**Finding the pressure that gives ReWO6 (P4/mmm) its wanted lattice parameter c**

We ask at which pressure the lattice parameter c of ReWO6 (P4/mmm) reaches 7.54 Å, within 0.01 Å, and answer this with calculations using vdW-DF-cx in SIESTA. Only the settings 0, 2.5, 5, 7.5 and 10 GPa enter the calculations, so the answer must come from among them.

The search starts at 7.5 GPa, where the result is 7.50 Å. The search now has a value that is too low. Because pressure usually shortens the lattice parameters, it turns to 5 GPa, and this run produces 7.52 Å. From the last two runs, a linear estimate gives about 2.5 GPa. The nearest setting we can use is 2.5 GPa, which yields 7.54 Å. With this result inside the tolerance, the search concludes.